Setting the density of Sc2AlP3 (P-6m2) through adjustment of the pressure

Using CP2K 2026.2 with LDA, a series of runs is made to locate the pressure at which the density of Sc2AlP3 (P-6m2) matches 3.50 g/cm³ to within 0.01 g/cm³. It should be borne in mind that the workflow permits runs at 0, 2.5, 5 and 10 GPa alone.

The search begins at 0 GPa, where the value is 3.34 g/cm³. It is known that pressure raises the density. With the present value too low, the search therefore moves to 2.5 GPa, which returns 3.42 g/cm³. A straight line through the last two runs reaches the target at about 5.0 GPa. The nearest available setting is 5 GPa, which gives 3.49 g/cm³. This run, at 5 GPa, gives 3.49 g/cm³, which is close enough to 3.50 g/cm³. The search took three runs.

The runs described above are listed in the table below in the order in which they were carried out.

| pressure (GPa) | density (g/cm³) |
|---|---|
| 0 | 3.34 |
| 2.5 | 3.42 |
| 5 | 3.49 |